Question: at which strain along [010] under uniaxial stress does the transverse strain of Al2Ge4O11 (P-1) reach -0.146 %, within 0.030 %? I answer it with PET-OMat-S+D3(BJ) calculations in UPET. Runs are possible at -1, -0.5, +0.5 and +1 % only, so I have to work with those points.

The first setting I try is +1 %. Result: -0.304 %. The value so far is too low. Since a crystal that is stretched in one direction usually shrinks across it, I moved to -0.5 %, which gives 0.127 %. The linear estimate from the last two runs is about +0.45 %. Nearest setting available: +0.5 %. Result: -0.156 %. The result matches the target of -0.146 % closely enough, so I end the search.